For Ir (fcc), the share of Ir replaced by Ru is varied until the entropy at 298 K reaches 35.00 J/(K·mol of atoms) within 0.20 J/(K·mol of atoms). All runs use PBEsol in VASP. Only the settings 0, 25, 50, 75 and 100 % are supported for runs.

The first run, at 100 %, gives 31.10 J/(K·mol of atoms). With the first run at an end of the range and its value too low, only one direction is left to explore. The workflow continues with 50 %: 32.18 J/(K·mol of atoms). The last step went the right way but not far enough. The next run goes further, to 25 %, and gives 33.47 J/(K·mol of atoms). Not far enough yet, so the search continues in the same direction to 0 %, which gives 35.02 J/(K·mol of atoms). The target of 35.00 J/(K·mol of atoms) is met within the tolerance after four runs. An interpolation between the runs puts the exact target of 35.00 J/(K·mol of atoms) near 0.3 %.

The table below lists all runs described above, in the order in which they were made.

| share replaced (%) | entropy at 298 K (J/(K·mol of atoms)) |
|---|---|
| 100 | 31.10 |
| 50 | 32.18 |
| 25 | 33.47 |
| 0 | 35.02 |